Which of 12 crystals of space group Pm has an effective electron mass of 0.19 mₑ, within 0.02 mₑ? To answer this, candidates are calculated one after another using PBE in CP2K 2026.2.

Earlier calculations give the following values of minimum direct gap for the candidates.

\begin{tabular}{lr}
\hline
candidate & minimum direct gap (eV) \\
\hline
YAl3O6 & 3.71 \\
Hf3Ge3N8 & 1.65 \\
Sc2AlGaN4 & 2.66 \\
AlGa2BN4 & 2.75 \\
Lu2SiGeO7 & 4.02 \\
Y2SiGeO7 & 4.22 \\
TaNbAs2O8 & 2.19 \\
Al2In4AsP5 & 0.77 \\
HfSi2Ge3N8 & 2.30 \\
Si4GePbN8 & 1.79 \\
Cd3PbSe2S2 & 1.31 \\
Si11Ge5 & 0.59 \\
\hline
\end{tabular}

In earlier work on crystals of space group Pm, those with a larger minimum direct gap were mostly found to have a larger effective electron mass. Candidates are picked with this in mind.

Y2SiGeO7 is taken first, and its effective electron mass is 0.51 mₑ. Since the result is above the target, YAl3O6 is chosen next for its smaller minimum direct gap of 3.71 eV. Its result is 0.67 mₑ. YAl3O6 does not follow the expected trend: its result is further from the target. The minimum direct gap alone is therefore not a reliable guide, and the search carries on. With the value above the target, a candidate with a smaller minimum direct gap is needed, and HfSi2Ge3N8 (2.30 eV) gives 0.34 mₑ. Linear estimate from the last two results: minimum direct gap about 1.66 eV. Closest remaining candidate: Hf3Ge3N8, at 1.65 eV. Result: 0.44 mₑ. With Hf3Ge3N8 the value drifted away from the target instead of approaching it. This indicates that the minimum direct gap is not the whole story, and the search continues. Since the result is above the target, Al2In4AsP5 is chosen next for its smaller minimum direct gap of 0.77 eV. Its result is 0.08 mₑ. A straight line through the two most recent results gives an estimated minimum direct gap of 1.04 eV for the target. Cd3PbSe2S2, whose minimum direct gap of 1.31 eV is the nearest available, gives 0.18 mₑ. That matches the target of 0.19 mₑ to within tolerance, so this crystal is the one sought, found after six runs.